## Target minimum direct gap of MgPbSeS (R3m): determination of the strain along [0001] under uniaxial stress

The strain along [0001] under uniaxial stress is sought at which MgPbSeS (R3m) has a minimum direct gap of 1.153 eV within 0.010 eV. Each run is an LDA calculation in FLEUR MaX-R8.1. The structures used here are those relaxed with PBEsol. The choice of setting is restricted to -2.4, -1.2, 0, +1.2 and +2.4 %.

The search begins at 0 %, giving 0.998 eV.

The value is too low. With only one run, the direction is unknown, so +2.4 % is tried next and gives 1.150 eV.

This meets the target within the tolerance, and no further runs are needed.